We look for the pressure that brings the mean nearest-neighbour distance of TiAl2Ag (P4/mmm) to 2.767 Å (tolerance 0.002 Å), calculating with PBE in VASP. The calculations can be run at 0, 1.5, 3, 4.5 and 6 GPa and at no other settings.

Starting at 0 GPa, the result is 2.813 Å.

So far the result is too high. It is known that pressure usually brings the atoms closer together, so 3 GPa is the next setting to try. It gives 2.789 Å.

A straight line through the last two runs reaches the target at about 5.8 GPa. The nearest available setting is 6 GPa, which gives 2.766 Å.

This is within the tolerance, so the search ends.